The question here is which of 10 crystals that contain aluminium has a band gap of 2.042 eV, within 0.100 eV, with the band gap calculated for one candidate at a time at the LDA (VWN) level in FLEUR. The geometries entering these calculations stem from an earlier relaxation with PBEsol. The table below gives the mean atomic mass of each candidate, which is known beforehand.

| candidate | structure | mean atomic mass (u) |
|---|---|---|
| Al2O3 | C2/m | 20 |
| Al3Ag5 | Cmmm | 78 |
| Al2GaSbAs2 | I-4m2 | 66 |
| Al2GaSb3 | Imm2 | 81 |
| LaTiAlSnO6 | F-43m | 43 |
| AlCoCu2 | P3m1 | 53 |
| Al2GaN3 | P3m1 | 28 |
| Al2CS | P3m1 | 25 |
| Ti2NbAl3 | P-3m1 | 45 |
| Sc5AlN6 | P-6m2 | 28 |

Since earlier results for crystals that contain aluminium show that those with a higher mean atomic mass mostly have a smaller band gap, the mean atomic mass of each candidate offered a guide to where its band gap would lie. The first calculation, for Al2GaN3, returns 3.026 eV. Because the last value is too high, LaTiAlSnO6 is chosen next for its higher mean atomic mass of 43 u, yielding 1.990 eV. As this result meets the target within the tolerance, this crystal is the one being looked for, and the search was complete after two runs.